Calculations with PET-OMat-S in UPET were used to determine at which biaxial strain in its plane the mean nearest-neighbour distance of AsP (single layer) came to 2.310 Å, within 0.001 Å. Runs were possible at -1.5, -0.75, 0, +0.75 and +1.5 % and at no intermediate or further settings.

The first value obtained, at 0 %, was 2.304 Å. Because stretching a crystal usually moves its atoms apart, and the value obtained so far was too low, the appropriate next setting was +0.75 %. It gave 2.310 Å. That value was close enough to 2.310 Å, and no further runs were made. In total the search took two runs.